**Search among crystals of four elements for a prescribed band gap**

Among 13 crystals of four elements, a crystal with a band gap of 2.951 eV, within 0.200 eV, was sought. The band gap was calculated for one candidate at a time with HSE06@PBE in GPAW. Structural relaxation was carried out beforehand with r2SCAN. The following table lists the known mean atomic mass of each candidate.

| candidate | structure | mean atomic mass (u) |
|---|---|---|
| Pb6TeSe3S2 | Cm | 139 |
| AlCdS2Cl | P2/m | 48 |
| Mg2Ge2N3Cl3 | R3 | 34 |
| Zn2CdHgTe4 | Cm | 119 |
| AlGaIn4N6 | Cm | 53 |
| Al6Sb3As2P | Pm | 59 |
| Ge6Sn2TeSe7 | Pm | 85 |
| ZrHfSn2S8 | C222 | 64 |
| Cd3SiGe2N6 | C2/m | 50 |
| CsRbSn2Br6 | P4/mmm | 94 |
| LuYTa2O8 | C2 | 63 |
| Cs2SnBr3Cl3 | R-3m | 81 |
| LaB2ClO4 | P-1 | 32 |

For crystals of four elements, earlier results indicate that the band gap tends to be smaller when the mean atomic mass is higher. This was used to select the next candidate.

First, Ge6Sn2TeSe7 was calculated. The result is 0.512 eV. The value lies below the target. AlCdS2Cl, whose mean atomic mass is lower at 48 u, was calculated next and gives 2.218 eV. Linear estimate: a mean atomic mass of about 32 u. Nearest remaining candidate: LaB2ClO4, with 32 u. Result: 7.254 eV. To lower the result, a candidate with a higher mean atomic mass was selected: Mg2Ge2N3Cl3, with 34 u. It gives 2.952 eV. With this result within the tolerance, the search is complete. It required four runs.